**Tuning the transverse strain of Cd5Te2SeS2 (I-4m2) by strain along [001] under uniaxial stress**

Calculations with PBE, done in VASP 6.6.1, are used to find the strain along [001] under uniaxial stress at which the transverse strain of Cd5Te2SeS2 (I-4m2) comes to -0.52 %, within a tolerance of 0.09 %. For reference, the available settings are -2.4, -1.2, +1.2 and +2.4 %, and no others.

The search starts at -2.4 %, with a result of 0.96 %. So far the result is too high, and a crystal that is stretched in one direction usually shrinks across it. The search therefore continues with +1.2 %, and the value becomes -0.47 %. That is close enough to the target of -0.52 %, and the search stops here.